# Which of the crystals that contain nitrogen reaches the wanted mean nearest-neighbour distance

This workflow searches 8 crystals that contain nitrogen for one whose mean nearest-neighbour distance equals 2.0936 Å to within 0.0200 Å, calculating candidates one after another with PBEsol in VASP 6.6.1.

The following table lists the known mean atomic mass of each candidate.

```
candidate     structure  mean atomic mass (u)
GaAlN2           P4/nmm                    31
Sc4AlGa2BN8          P1                    29
TiSnN2             Ima2                    49
Ti7MoN8            P2/m                    34
Ba2NaCa4LiN2       Amm2                    49
ScInN2             Cmmm                    47
Si3Sn3N8             Pm                    39
ScGa2In3N6         C2/m                    51
```

Among crystals that contain nitrogen, earlier results show that those with a higher mean atomic mass mostly have a larger mean nearest-neighbour distance. This guides the choice of the next candidate. Beginning with Sc4AlGa2BN8, the workflow obtains a mean nearest-neighbour distance of 1.8694 Å. The result falls short of the target, so the search moves to Ti7MoN8, whose mean atomic mass of 34 u is higher. It gives 2.0931 Å. The result matches the target of 2.0936 Å within the tolerance, so the search stops with this crystal.